Calculations with PBE in FLEUR were used to establish the pressure at which BP (zinc blende) attained a band gap of 1.15 eV, with a tolerance of 0.01 eV. Structural relaxation had been carried out beforehand with PBEsol, and those structures were used without change. The grid of settings comprised 0, 5, 10 and 20 GPa only.

The initial setting was 0 GPa, giving 1.23 eV.

Since the result from the extreme setting used first was too high, all remaining candidates lay on one side of it. The run with 10 GPa followed and yielded 1.15 eV. This agreed with the target of 1.15 eV within the tolerance, and no more runs were needed after two runs.